ZnHgSe2 (P3m1) and strain along [0001] under uniaxial stress: a step-by-step search for a wanted mean nearest-neighbour distance

This search asks which strain along [0001] under uniaxial stress gives ZnHgSe2 (P3m1) a mean nearest-neighbour distance of 2.514 Å, with a tolerance of 0.001 Å. The answer comes from a series of calculations with PBEsol in VASP. Only -2, -1, 0, +1 and +2 % are available as settings for the runs, and any answer must be chosen from among them.

Our first calculation, at 0 %, yields 2.503 Å. With a value that is too low, we can use what physics tells us to pick the next setting. In this case stretching a crystal usually moves its atoms apart, which points toward +1 %, and that setting gives 2.508 Å. A linear estimate from the last two runs points to roughly +2.2 %. The nearest setting we can use is +2 %, which gives 2.514 Å. We have found the setting we were looking for: +2 % gives 2.514 Å, which meets the target of 2.514 Å after three runs.